We look for the strain along [111] under uniaxial stress at which Si (diamond) has a band gap of 0.45 eV, within 0.02 eV, and run r2SCAN calculations in GPAW to find it. The workflow accepts only -3, -2, -1 and 0 % as settings, so the answer has to come from this list.

At 0 %, the first calculation yields 0.78 eV. Our first run sits at an extreme setting, and its value comes out too high. Only settings on one side remain, so we try -1 % next, which gives 0.69 eV. A straight line through the last two points meets the target at roughly -3.7 %. At -3 %, the nearest setting, we get 0.45 eV. This meets the target of 0.45 eV: -3 % gives 0.45 eV, after three runs in all.